# Finding a crystal with the required volume per atom among crystals of space group Cm that contain oxygen

We seek, among 12 crystals of space group Cm that contain oxygen, one with a volume per atom of 11.48 Å³ (tolerance 0.20 Å³). Candidates are calculated one by one with PBE+U in VASP.

Each candidate's mean atomic mass is already available and is listed here.

```
candidate,mean atomic mass (u)
Mn2CrAsO7,31.7
Cs5RbMn2O5,72.3
Ti2Nb6MnO21,34.8
Ni5B3O9F,27.2
Mn2FeSO7,28.2
KFeSn3O8,44.5
NaTi3MnO8,26.9
CsNi2As6O18,36.6
NaVCr3O8,27.5
LiV4Ag3O12,36.3
Ba5V2BiO10,64.3
BaVFeO4,44.0
```

Among crystals of space group Cm that contain oxygen, a higher mean atomic mass has mostly gone with a larger volume per atom in earlier results, and we use this to choose.

Candidate 1 is KFeSn3O8, with a volume per atom of 13.80 Å³. Above target, so the next candidate has a lower mean atomic mass. This is LiV4Ag3O12, at 36.3 u, giving 12.65 Å³. From the last two results, a straight line places the target at about 28.0 u in mean atomic mass. We take Mn2FeSO7 (28.2 u) and obtain 12.65 Å³. The value is too high. Moving to a lower mean atomic mass, NaTi3MnO8 (26.9 u) gives 11.57 Å³. This is the crystal we were looking for, so the search ends here.